Finding the biaxial strain in the (0001) plane at which CaMg2As2 (P-3m1) reaches a chosen band gap

The aim here is a band gap of 1.085 eV for CaMg2As2 (P-3m1), accurate to 0.010 eV, and the setting to vary is the biaxial strain in the (0001) plane. All runs use PBEsol in Quantum ESPRESSO 7.5. The calculations are limited to a fixed set of settings, namely -0.75, 0, +0.75 and +1.5 %, and no values in between are available.

The first run, at -0.75 %, gives 1.216 eV. With the first run at one end of the range and its value too high, there is only one direction left to search. +0.75 % comes next and yields 1.081 eV. That settles it. At +0.75 %, the result of 1.081 eV lies within the tolerance, after two runs. For exactly 1.085 eV, interpolation between the runs gives a setting of about +0.706 %.